Searching crystals of space group I-4m2 that contain oxygen for a target maximum zone-centre phonon frequency without LO shift

Among 12 crystals of space group I-4m2 that contain oxygen, we look for a maximum zone-centre phonon frequency without LO shift of 794 cm⁻¹, within 20 cm⁻¹. One candidate at a time, PBEsol calculations in VASP 6.6.1 give the maximum zone-centre phonon frequency without LO shift. Earlier calculations give the bulk modulus for every candidate, as the following table shows.

| candidate | bulk modulus (GPa) |
|---|---|
| NaLu2CuO4 | 131.89 |
| SnSiO4 | 187.28 |
| ZrSiO4 | 201.65 |
| SiGeSn2O8 | 197.06 |
| ZrGeO4 | 180.08 |
| ScTaSi2O8 | 232.49 |
| CaZn2O3 | 116.56 |
| ScTaO4 | 177.18 |
| MgZn4O5 | 140.03 |
| Li2ScInO4 | 109.14 |
| NbAlO4 | 184.95 |
| TaVO4 | 173.59 |

We choose candidates using a trend from earlier results for crystals of space group I-4m2 that contain oxygen: where the bulk modulus is higher, the maximum zone-centre phonon frequency without LO shift is mostly higher.

For NbAlO4, the first candidate, we get 699 cm⁻¹.

The value falls short, and ZrSiO4 (bulk modulus 201.65 GPa, which is higher) comes next, giving 781 cm⁻¹.

This is the crystal we look for, and no further candidates are needed.